## Biaxial strain in the (0001) plane and the mean nearest-neighbour distance of Mg3TeSe2 (P3m1)

This part of the data set records a search for the biaxial strain in the (0001) plane that brings the mean nearest-neighbour distance of Mg3TeSe2 (P3m1) to 2.6072 Å, to within 0.0007 Å, using calculations with PBEsol in GPAW 26.7.0. Runs can be carried out at -1.5, -0.75, 0, +0.75 and +1.5 % and at no other settings.

The search begins at 0 %, where the result is 2.6036 Å. The result up to here was too low. Given that stretching a crystal usually moves its atoms apart, the appropriate next setting was +0.75 %, and it gave 2.6072 Å. This meets the target of 2.6072 Å within the tolerance, and the search stopped after two runs in total.